Among 12 crystals that contain indium, one was sought whose band gap came to 2.25 eV, to within 0.10 eV. The candidates were calculated one by one with G0W0@PBE, using VASP 6.6.1. Relaxation of the crystal structures had been carried out earlier, with PBE+D3(BJ). Before the search, the mean atomic mass of every candidate was available. These values are listed in the table that follows.

\begin{tabular}{lr}
\hline
candidate & mean atomic mass (u) \\
\hline
GaInSeS (P-6m2) & 74 \\
Ga3InTeSe3 (P3m1) & 86 \\
GaIn3S4 (P3m1) & 68 \\
LaInTe3 (P3m1) & 127 \\
ScInTeSe2 (R3m) & 89 \\
InBrO (Pmmn) & 70 \\
Ga3InTe4 (P3m1) & 104 \\
AlInO3 (R3m) & 38 \\
GaInTeSe (R3m) & 98 \\
AlGaIn2Te4 (P3m1) & 105 \\
Ga3InS4 (P3m1) & 57 \\
InSbI3Cl3 (P3) & 90 \\
\hline
\end{tabular}

Previous results had indicated that, among crystals that contain indium, a higher mean atomic mass usually meant a smaller band gap, and candidates were chosen with this in view.

For Ga3InTeSe3, the first candidate, the band gap was 1.05 eV. This was too low, so a crystal with a lower mean atomic mass was taken next: Ga3InS4, whose mean atomic mass was 57 u. It gave 2.21 eV. The crystal examined last was accordingly the one being looked for.